For SrIn2Ag (P4/mmm), the strain along [100] under uniaxial stress is to be found at which the Fermi velocity equals 6.75 ×10⁵ m/s within 0.04 ×10⁵ m/s. To this end, a series of calculations is performed in FLEUR with PBE. The calculations were performed on crystal structures that had first been relaxed with PBEsol. Runs were possible at -1.5, 0, +1.5 and +3 % only, and the discussion below is confined to these settings.

The first calculation, at 0 %, gives 6.98 ×10⁵ m/s. The value lies above the target. To establish the direction of the dependence, the calculation is repeated at -1.5 %, where the result is 7.16 ×10⁵ m/s.

From the last two runs, a linear estimate gives about +1.9 %. Of the available settings, +1.5 % lies closest, and it yields 6.76 ×10⁵ m/s. The deviation from the target is within the tolerance. The search is accordingly complete after three runs.

All calculations discussed in this section are summarised below in chronological order.

| strain (%) | mean Fermi velocity (×10⁵ m/s) |
|---|---|
| 0 | 6.98 |
| -1.5 | 7.16 |
| 1.5 | 6.76 |